### Search over biaxial strain in the (001) plane for a chosen mean nearest-neighbour distance in SiSn7 (Cm)

The mean nearest-neighbour distance of SiSn7 (Cm) is to be brought to 2.7327 Å, within 0.0020 Å, by adjusting the biaxial strain in the (001) plane. Each setting is calculated with PBEsol using VASP. Calculations are available only at the following settings: -1.5, -0.75, 0, +0.75 and +1.5 %.

A first calculation at 0 % gives 2.7170 Å. The next run uses +1.5 % and gives 2.7320 Å. This choice follows from the value so far being too low, since stretching a crystal usually moves its atoms apart. This value is acceptable, being within the tolerance, and the search concludes with two runs in all.